Using MACE-MPA-0 in MACE 0.3.16, we search for the strain along [100] under uniaxial stress that gives TaNb3AsP3 (Pmm2) a mean nearest-neighbour distance of 2.5337 Å, within 0.0005 Å. Calculations were possible only at -1.5, -0.75, 0, +0.75 and +1.5 %.

We start at 0 %, which gives 2.5314 Å.

The value so far is too low. Since stretching a crystal usually moves its atoms apart, the next setting should lie on the side that corrects this, so we try +1.5 %, which gives 2.5366 Å.

A linear estimate from the last two runs puts the target near +0.66 %, so we run at +0.75 %, the closest setting available, and get 2.5339 Å.

The result at +0.75 %, 2.5339 Å, is close enough to 2.5337 Å, and the search ends after three runs.